Which of 10 films with (001) faces has an ionisation energy of 5.3 eV, to within 0.2 eV? Candidates are calculated one after another with HSE06@PBE in GPAW. The crystal structures had been relaxed with PBEsol before these calculations were performed. For each candidate, the band gap is available from earlier work and appears in the table below.

| candidate | crystal structure | film | band gap (eV) |
|---|---|---|---|
| SrS(001) | rock salt | 12.0 Å | 3.5 |
| ZrO2(001) | rutile | 8.1 Å | 5.0 |
| Na2CdSnS4(001) | I-42m | 6.6 Å | 1.5 |
| ZnWO4(001) | P2/c | 4.9 Å | 5.8 |
| CaO(001) | rock salt | 7.2 Å | 4.2 |
| SiO2(001) | P4_12_12 | 15.8 Å | 5.7 |
| Ca3AsN(001) | Pnma | 6.6 Å | 1.1 |
| TeO2(001) | P4_32_12 | 9.3 Å | 3.8 |
| NaH(001) | rock salt | 7.2 Å | 4.1 |
| CaMoO4(001) | – | 8 Å, O at the surface | 5.2 |

The search is guided by earlier results for films with (001) faces: in these, a larger band gap is mostly accompanied by a higher ionisation energy. For the first candidate, NaH(001), the calculation yields 4.9 eV. With the value too low, CaO(001) is chosen next for its larger band gap of 4.2 eV. The calculation returns 5.3 eV. The result is within the tolerance, and the search ends with this crystal.